ZnAl2O4 (spinel): determination of the biaxial strain in the (001) plane required for a specified band gap

We require the biaxial strain in the (001) plane that brings the band gap of ZnAl2O4 (spinel) to 3.840 eV (tolerance 0.007 eV). Runs were made with GPAW 26.7.0 at the PBE level. Calculations can only be run at the following settings: -2.4, -1.6, -0.8 and 0 %.

The initial run was made at −1.6 % and gave 3.935 eV.

This is too high, and a single run does not show which way to go, so a second run was made at −2.4 %. It gives 3.983 eV.

A straight line through the last two runs suggests −0.02 %. The nearest setting that can be used is 0 %, giving 3.837 eV.

This meets the target of 3.840 eV within tolerance. The search is complete after three runs.